This entry tracks a search for the biaxial strain in the (001) plane that brings the density of NbC (rock salt) to 7.870 g/cm³, within 0.020 g/cm³, using PBEsol calculations in SIESTA 5.4.2. Calculations are available only at the following settings: 0, +1, +2 and +3 %.

At +3 %, the starting point, the result is 7.486 g/cm³. The value so far is too low. Since stretching a crystal usually lowers its density, the next setting to try is +2 %, which gives 7.609 g/cm³.

A straight-line estimate through the last two runs lands at about −0.1 %. Since 0 % is the nearest available setting, that was run next, giving 7.865 g/cm³. That meets the target within the tolerance, which ends the search after three runs.